Among 10 crystals of space group P3m1, we look for one whose maximum zone-centre phonon frequency without LO shift is 344.26 cm⁻¹, allowing 20.00 cm⁻¹. Each candidate's maximum zone-centre phonon frequency without LO shift is calculated in turn using PET-OMAD-S in UPET. From earlier calculations, the mean nearest-neighbour distance of each candidate is already known, and the values are listed below.

| candidate | mean nearest-neighbour distance (Å) |
|---|---|
| TaNbN | 2.156 |
| Be2Cd4Te3Se3 | 2.504 |
| CaMg2BiAs | 2.816 |
| Mg2Zn2TeS3 | 2.420 |
| Al2GaIn3Sb6 | 2.716 |
| Zn3CuAg | 2.479 |
| AlMoN2 | 1.898 |
| AlInAs2 | 2.512 |
| ScAl2GaN4 | 1.930 |
| NbWC | 2.136 |

Earlier results for crystals of space group P3m1 show that those with a larger mean nearest-neighbour distance mostly have a lower maximum zone-centre phonon frequency without LO shift, and we use this to guide the choice of the next candidate. For the first candidate, Be2Cd4Te3Se3, the calculation gives 512.11 cm⁻¹. Since the result is above the target, we turn to a crystal with a larger mean nearest-neighbour distance, namely Al2GaIn3Sb6 (2.716 Å). It gives 314.57 cm⁻¹. As this falls short, the next choice is AlInAs2, whose mean nearest-neighbour distance of 2.512 Å is smaller, and its result is 335.09 cm⁻¹. This crystal satisfies the target of 344.26 cm⁻¹, which ends the search.